The task is to find the strain along [0001] under uniaxial stress that gives GaInN2 (R-3m) a band gap of 0.505 eV, to within 0.006 eV. The band gap is calculated with PBEsol in Quantum ESPRESSO 7.5. Calculations can be run only at the settings 0, +1, +2 and +3 %.

The search starts at 0 %, where the value is 0.520 eV. With the first run at the edge of the range and its value too high, one side of the range is closed. The next run is at +1 %. Its value is 0.504 eV. At +1 %, the value of 0.504 eV lies within the tolerance. The search ends after two runs. The exact target of 0.505 eV would lie at roughly +0.94 %, by interpolation between the runs.